Al2O3 (C2/m): adjusting the thickness of a film with (100) faces to set the minimum direct gap

To find the thickness of a film with (100) faces at which Al2O3 (C2/m) has a minimum direct gap of 4.51 eV (within 0.01 eV), I ran PBEsol calculations in Quantum ESPRESSO 7.5. The set of possible settings is fixed: 5.7, 11.5, 17.2 and 22.9 Å.

Starting at 5.7 Å, the result is 4.32 eV. The opening run was at the limit of the settings and gave too low a value. All other settings are therefore on the same side, and 11.5 Å came next. It returned 4.51 eV. At 11.5 Å the result is 4.51 eV, so the target is met after two runs.